Sought here is the pressure at which WMoS4 (P-6m2) attains a volume per atom of 16.80 Å³, within 0.06 Å³, as calculated with MACE-MPA-0+D3(BJ) in MACE. Runs are restricted to 0, 2, 4 and 6 GPa, and no intermediate settings can be computed.

Starting at 0 GPa, the calculation yields 17.87 Å³. So far the value is too high. Since pressure lowers the volume per atom, the next setting lies on the side that corrects this, and 2 GPa gives 17.32 Å³. A straight line through the last two runs reaches the target at about 3.9 GPa. The nearest available setting is 4 GPa, which gives 16.94 Å³. At 6 GPa, beyond the last setting in the same direction, the result is 16.63 Å³. The search ends without a match. Between 4 GPa and 6 GPa, which are neighbours among the available settings, the target of 16.80 Å³ is bracketed, yet both results miss the tolerance. The nearer one belongs to 4 GPa (16.94 Å³), and linear interpolation puts the target at about 4.9 GPa.